Among 8 crystals that contain gallium, which one has a Young's modulus of 413.1 GPa, within 5.0 GPa? I find out with PBEsol calculations in VASP, one crystal at a time. Before starting, I list the volume per atom of the candidates, which earlier calculations have already provided.

```json
[
  {"candidate": "GaBiSO6 (P312)", "volume per atom (Å³)": 11.27},
  {"candidate": "AlGaCo (half-Heusler)", "volume per atom (Å³)": 14.55},
  {"candidate": "AlGa3Se6 (R3)", "volume per atom (Å³)": 21.07},
  {"candidate": "AlGa3Sb3As (R3m)", "volume per atom (Å³)": 27.30},
  {"candidate": "GaAu2 (I4/mmm)", "volume per atom (Å³)": 16.64},
  {"candidate": "AlGa2P2N (P3m1)", "volume per atom (Å³)": 17.22},
  {"candidate": "Ga3AsPN (Imm2)", "volume per atom (Å³)": 17.56},
  {"candidate": "AlGa2N3 (Immm)", "volume per atom (Å³)": 9.05}
]
```

I choose the candidates using a trend from earlier results: among crystals that contain gallium, the Young's modulus is mostly lower where the volume per atom is larger.

For AlGaCo, the first candidate, I get a Young's modulus of 128.2 GPa. This is too low, so I take a crystal with a smaller volume per atom next: AlGa2N3, whose volume per atom is 9.05 Å³. It gives 410.8 GPa. With this result I have found the crystal I was looking for.